The problem is to find the biaxial strain in its plane at which the band gap of Sb2Te3 (single layer) reaches 0.71 eV, within 0.01 eV. Calculations with LDA in VASP 6.6.1 are used to answer it. The search is restricted to the settings at which runs can be performed, namely -1, -0.5, 0, +0.5 and +1 %.

The calculation at 0 %, our starting point, gives 0.67 eV.

The value falls short of the target, but one run does not tell us which way to proceed. We therefore try -1 %, which gives 0.71 eV. This value is close enough to 0.71 eV, and the search is complete after two runs.